Take Ca3LiMgB3N6 (R-3m). Which biaxial strain in the (0001) plane gives it a minimum optical phonon frequency of 126.6 cm⁻¹, to within 2.0 cm⁻¹? We'll find out by running r2SCAN in the unnamed plane-wave code. We can't pick any setting we like. We can run at 0, +1.2, +2.4 and +3.6 %, and only there.

Let's begin at +2.4 %. We get 105.8 cm⁻¹. We're below the target. Which way to move? One run can't say. So we try +3.6 %, and get 90.4 cm⁻¹. The straight line through the last two results reaches the target near +0.8 %. So next is +1.2 %, the closest we have. That gives 117.9 cm⁻¹. Put a straight line through those two points. The target sits at roughly +0.4 %. We run 0 %, the nearest setting, and get 127.9 cm⁻¹. That is inside the tolerance. We end the search after four runs.